We now ask which of 16 crystals of space group P2_1/c has a band gap of 5.8 eV, within 0.2 eV. The band gap is calculated with PBEsol in GPAW, one candidate at a time.

The table below lists the mean atomic mass of each candidate, which is already known.

\begin{tabular}{lr}
\hline
candidate & mean atomic mass (u) \\
\hline
LaCuS2 & 66.6 \\
Sn2SeS & 87.1 \\
HfTiSi2 & 70.6 \\
KHSO4 & 19.5 \\
NbNO & 41.0 \\
TiSnO4 & 38.4 \\
SrGa2As2 & 75.4 \\
TiWO4 & 49.3 \\
ZrHfS4 & 66.3 \\
CoCuTe4 & 105.5 \\
MgPdTe4 & 106.9 \\
AgP2 & 56.6 \\
IrAs2 & 114.0 \\
CO2 & 14.7 \\
CoSb2 & 100.8 \\
K2Cd2O3 & 50.1 \\
\hline
\end{tabular}

In earlier results for crystals of space group P2_1/c, crystals whose mean atomic mass is higher mostly have a band gap that is smaller. This gives us a reasonable order in which to try the candidates.

1. For HfTiSi2, the first crystal we calculate, the band gap is 0.0 eV.
2. That lies below the target, so we look for a lower mean atomic mass. The choice is KHSO4, whose mean atomic mass is 19.5 u, and the result is 5.7 eV.

This is close enough to the target, so we have found the crystal in question.